**Finding a crystal with a set minimum direct gap among films that contain nitrogen**

Among 10 films that contain nitrogen, I am looking for one with a minimum direct gap of 4.55 eV, within 0.10 eV. I calculate the minimum direct gap one candidate at a time with r2SCAN+rVV10 in the unnamed code.

Earlier calculations already provide the mean nearest-neighbour distance of each candidate. I list these values here.

| candidate | crystal structure | film | mean nearest-neighbour distance (Å) |
|---|---|---|---|
| Al3GaP2N2(11-20) | P3m1 | 3.5 Å | 1.975 |
| SiGeN2O(010) | Cm | 9.0 Å | 1.682 |
| ScN(110) | zinc blende | 6.8 Å | 2.034 |
| Y2ScGaN4(11-20) | R3m | 4.9 Å | 2.100 |
| KCSN(010) | Pbcm | 16.4 Å | 1.712 |
| YScIn2N4(11-20) | – | 7 Å, Y at the surface | 2.105 |
| YScInN3(110) | I4mm | 4.7 Å | 2.218 |
| AlN(110) | zinc blende | 13.9 Å | 1.857 |
| ZrZnN2(11-20) | P3m1 | 8.2 Å | 1.964 |
| YSc2In2N5(010) | Imm2 | 9.2 Å | 2.261 |

For films that contain nitrogen, the minimum direct gap is mostly smaller where the mean nearest-neighbour distance is larger, according to earlier results. This guided my choice.

The first candidate is YSc2In2N5(010), with a minimum direct gap of 1.38 eV. The value is too low. So the next pick is KCSN(010), whose mean nearest-neighbour distance is smaller, at 1.712 Å. It gives 4.62 eV. This is the crystal I was looking for, so the search ends after two runs.